Selecting from crystals that contain germanium by effective hole mass

Among 11 crystals that contain germanium, we look for an effective hole mass of 2.04 mₑ, allowing 0.08 mₑ. Candidates are calculated one after another with AM05 in SIESTA 5.4.2. For each candidate, the band gap is already known from earlier calculations:

<table>
<tr><th>candidate</th><th>band gap (eV)</th></tr>
<tr><td>ZrSiGe2O8 (P3m1)</td><td>2.820</td></tr>
<tr><td>SiGeO4 (P-42_1m)</td><td>2.461</td></tr>
<tr><td>HfGeO4 (P-42_1m)</td><td>2.165</td></tr>
<tr><td>Si5Ge3 (Cm)</td><td>0.564</td></tr>
<tr><td>Li2GeSe3 (Imm2)</td><td>0.582</td></tr>
<tr><td>CsGeCl3 (cubic perovskite)</td><td>0.816</td></tr>
<tr><td>Si2GeSnO8 (Cmm2)</td><td>1.893</td></tr>
<tr><td>Cd4SiGeO8 (P3m1)</td><td>0.977</td></tr>
<tr><td>HfSiGe2O8 (P3m1)</td><td>2.877</td></tr>
<tr><td>Mg2GeSnO6 (R3)</td><td>2.209</td></tr>
<tr><td>Na4SiGeO6 (Cm)</td><td>3.313</td></tr>
</table>

In earlier results for crystals that contain germanium, candidates with a larger band gap were mostly those with a larger effective hole mass. This informs which one we try next.

Starting with SiGeO4, we obtain an effective hole mass of 1.27 mₑ. Since the value falls short, we try Na4SiGeO6, whose band gap is larger at 3.313 eV. It gives 3.81 mₑ. The last two results point, on a straight line, to a band gap of about 2.719 eV. The nearest remaining crystal is ZrSiGe2O8, with 2.820 eV, giving 2.08 mₑ. That matches the target of 2.04 mₑ, so this is the crystal sought.